This search concerns 9 crystals that contain beryllium, of which one with an effective electron mass within 0.01 mₑ of 0.20 mₑ is to be found. Each candidate is evaluated separately in VASP with PBEsol.

Earlier calculations provide the minimum direct gap for every candidate, as shown below.

| candidate | structure | minimum direct gap (eV) |
|---|---|---|
| Zn2BeHgTe4 | C2 | 0.93 |
| Zn3Be2Se4S | R3m | 1.98 |
| ZnBe3SeS3 | R3m | 2.61 |
| BeCdNCl | P3m1 | 0.47 |
| MgZn2BeS4 | R3m | 2.65 |
| Be4TeO7 | F-43m | 1.41 |
| BeO | wurtzite | 7.47 |
| ZnBe3Cd2Te3Se3 | P31m | 1.31 |
| BeCd5Se3S3 | P3m1 | 0.72 |

In earlier results for crystals that contain beryllium, the minimum direct gap and the effective electron mass mostly rise together: a larger minimum direct gap goes with a larger effective electron mass. This trend is used in selecting the next candidate.

Starting with MgZn2BeS4, a value of 0.22 mₑ was obtained.

Since the value was above the target, ZnBe3SeS3 was tried next, with a smaller minimum direct gap of 2.61 eV. The result was 0.38 mₑ.

Against the expected trend, ZnBe3SeS3 moved the value further from the target. Factors other than the minimum direct gap therefore play a part, and the search goes on. As the last result is too high, BeCdNCl, with a smaller minimum direct gap (0.47 eV), was calculated next and gave 0.20 mₑ.

The search concludes with BeCdNCl, for which 0.20 mₑ is obtained, within tolerance of the target.